One candidate at a time, calculations with vdW-DF-C09 in SIESTA 5.4.2 determine the mean nearest-neighbour distance until one of 12 crystals of space group R3m gives 2.82 Å within 0.04 Å.

For every candidate, the mean atomic mass is already known and appears in the table.

| candidate | mean atomic mass (u) |
|---|---|
| SiC | 20 |
| MgAlGaO4 | 26 |
| SiGe4SnN8 | 39 |
| Ge4Pb7C3 | 127 |
| CoNiRu2Si8 | 45 |
| MgCdSe2 | 74 |
| InSbTe2Se | 114 |
| MgHgSe2 | 96 |
| MgCdS2 | 50 |
| NbTeS | 84 |
| Ge3N2 | 49 |
| Ga2TeSe | 87 |

The search relies on a trend from earlier results for crystals of space group R3m: where the mean atomic mass is higher, the mean nearest-neighbour distance is mostly larger as well. The first candidate is MgAlGaO4. Its mean nearest-neighbour distance is 1.94 Å. Since the value lies below the target, the search picks InSbTe2Se, whose mean atomic mass of 114 u is higher. It gives 2.94 Å. A straight line through the last two results reaches the target at a mean atomic mass near 103 u. Nearest among those left is MgHgSe2 (96 u), with a result of 2.61 Å. The search ends without a match. The results so far and the rule that guides the search place the wanted crystal at a mean atomic mass between 96 u and 114 u, but no untried candidate falls in that range. The closest result belongs to InSbTe2Se, at 2.94 Å.